We seek a crystal among 14 point defects in crystals that contain aluminium with a substitution energy of 4.721 eV, within 0.300 eV. The substitution energy is computed for one candidate at a time. The calculations use MACE-MPA-0+D3(BJ) in MACE. Earlier calculations give the change in volume per atom of each candidate. The table lists these values.

| candidate | crystal structure | defect | change in volume (%) |
|---|---|---|---|
| Al2Ga4InSb7 | Cm | Ge-doped, cell of 28 atoms | 0.17 |
| Al4GaSb2As3 | Imm2 | In-doped, cell of 30 atoms | 1.47 |
| RbAlF4 | P4/mbm | Cd-doped, cell of 24 atoms | 12.49 |
| ScAl2InN4 | I-4 | Si-doped, −1% biaxial strain in the (001) plane, cell of 32 atoms | −2.65 |
| AlGaBAs3 | C222_1 | Hg-doped, cell of 24 atoms | 6.55 |
| Al5InP6 | Cm | Sn-doped, cell of 24 atoms | 1.45 |
| GaAlAs2 | P3m1 | Cd-doped, cell of 36 atoms | 1.41 |
| AlGaH6 | Imma | Hg-doped, cell of 32 atoms | 6.39 |
| AlGaIn2O6 | Cm | Cd-doped, cell of 30 atoms | −0.41 |
| AlGa2SbP2 | P3m1 | S-doped, cell of 24 atoms | 0.30 |
| AlGaIn2As4 | R3m | Si-doped, cell of 32 atoms | −0.61 |
| ZnAl2O4 | spinel | Sn-doped, cell of 28 atoms | 3.00 |
| Al3B5N8 | Cm | S-doped, cell of 32 atoms | 7.70 |
| Al2Ga2P3N | C2 | O-doped, cell of 32 atoms | 0.44 |

We limit the rule to point defects in crystals that contain aluminium. For these, earlier results show that a larger change in volume per atom mostly means a higher substitution energy. The next candidate is chosen accordingly.

The first candidate is Sn-doped Al5InP6. Its substitution energy comes out as 1.243 eV.

Too low. The next candidate needs a larger change in volume per atom. We take Hg-doped AlGaBAs3, at 6.55 %. The result is 0.361 eV.

This result of Hg-doped AlGaBAs3 runs against the guide. So the change in volume per atom is not the only thing that counts. We go on with the search. Since the result was below the target, I moved to Cd-doped RbAlF4, with a larger change in volume per atom of 12.49 %, and got 8.126 eV.

This is too high. So a crystal with a smaller change in volume per atom comes next. That is S-doped Al3B5N8, with a change in volume per atom of 7.70 %. It gives 4.806 eV.

The result meets 4.721 eV. So this crystal is the answer.